Screening of films with (110) faces for a prescribed ionisation energy

Among 16 films with (110) faces, one with an ionisation energy of 7.416 eV within 0.200 eV is searched for. Each candidate is calculated in turn with PBEsol using the unnamed code. From previous calculations, the band gap is available for each candidate. These values are given below.

| candidate | crystal structure | film | band gap (eV) |
|---|---|---|---|
| InCuSe2(110) | I-42d | 8.2 Å | 0.66 |
| BSbO4(110) | I4_1/amd | 8.9 Å | 1.53 |
| SiO2(110) | rutile | 11.9 Å | 3.97 |
| CdF2(110) | fluorite | 15.2 Å | 2.79 |
| Hg5Te3Se2(110) | – | 12 Å, Se at the surface | 0.22 |
| CuI(110) | zinc blende | 6.3 Å | 0.84 |
| SrGeF6(110) | Fm-3m | 11.9 Å | 4.86 |
| Mg5Zn5Te6S4(110) | – | 11 Å, S at the surface | 1.51 |
| In2GeTe(110) | I-42d | 4.5 Å | 1.22 |
| KF(110) | rock salt | 15.0 Å | 4.82 |
| MgO(110) | – | 12 Å, Mg at the surface | 2.15 |
| ZnBeTe2(110) | I-42d | 6.2 Å | 1.33 |
| ScN(110) | zinc blende | 5.1 Å | 1.17 |
| YScInN3(110) | I4mm | 4.7 Å | 0.60 |
| K2SiF6(110) | Fm-3m | 11.4 Å | 6.97 |
| In2Ge2O7(110) | C2/m | 15.7 Å | 1.66 |

In choosing among the candidates, use is made of the observation that, for films with (110) faces, a larger band gap mostly goes with a higher ionisation energy. The search starts with SrGeF6(110), for which 8.177 eV is obtained. The result is too high. SiO2(110), whose band gap is smaller at 3.97 eV, follows and gives 7.982 eV. A linear estimate from the last two results places the target near a band gap of 1.39 eV. The closest remaining candidate, ZnBeTe2(110) at 1.33 eV, yields 5.363 eV. From a straight line through the two latest results, a band gap of about 3.40 eV is expected. Of the remaining crystals, CdF2(110) (2.79 eV) is nearest, giving 7.369 eV. The search among the crystals ends here, since this one fulfils the condition.